# Finding the biaxial strain in the (010) plane that gives TiGaSb (Fdd2) the volume per atom we want

We run GPAW with PBEsol on TiGaSb (Fdd2) and change the biaxial strain in the (010) plane until the volume per atom lands on 18.145 Å³, within 0.030 Å³. The runs are limited to 0, +0.8, +1.6 and +2.4 %, and nothing in between.

At +2.4 %, our first calculation gives 18.620 Å³.

Right now we are too high. Here the physics helps: stretching a crystal usually gives it more volume. That points us to +0.8 %, which gives 18.163 Å³.

That is within the tolerance, so we stop here after two runs.